The task is to find which of 12 films with (11-20) faces has an electron affinity of 2.561 eV, to within 0.090 eV. We work through the candidates one by one. The calculations use LAK in VASP. The relaxation of the structures was done beforehand, with PBEsol. We already have the band gap for each candidate from earlier calculations. Here they are.

| candidate | crystal structure | film | band gap (eV) |
|---|---|---|---|
| Li4PCl(11-20) | R-3m | 10.5 Å | 1.64 |
| Ga5As4P(11-20) | R3m | 6.0 Å | 0.62 |
| Ge5Te2Se2S(11-20) | R3m | 8.0 Å | 0.74 |
| AlN(11-20) | wurtzite | 9.3 Å | 3.55 |
| AlBN2(11-20) | P3m1 | 8.6 Å | 3.05 |
| Cd5Te2SeS2(11-20) | R3m | 6.5 Å | 1.99 |
| ZnCdTeSe(11-20) | P3m1 | 8.5 Å | 2.15 |
| InAgGe2O6(11-20) | R-3 | 10.4 Å | 1.73 |
| ZnCdSeS(11-20) | P3m1 | 8.1 Å | 2.68 |
| GaIn4SbAs4(11-20) | R3m | 6.5 Å | 0.63 |
| CdPbTeSe(11-20) | P3m1 | 9.2 Å | 1.71 |
| Mg2AsCl(11-20) | R3m | 6.5 Å | 1.12 |

Earlier results for films with (11-20) faces show a trend. Those with a larger band gap mostly have a smaller electron affinity. I used this to choose the next candidate.

First we calculate CdPbTeSe(11-20). It gives 3.240 eV. Since the result is too high, we look for a larger band gap. ZnCdTeSe(11-20) has 2.15 eV. Its result is 3.507 eV. For ZnCdTeSe(11-20), the result went the wrong way. The rule of thumb does not hold here. The band gap alone does not decide the result. The search goes on. Since the result is too high, we look for a larger band gap. AlN(11-20) has 3.55 eV. Its result is 2.570 eV. This result is within the tolerance, so the search is over. This is the crystal we wanted.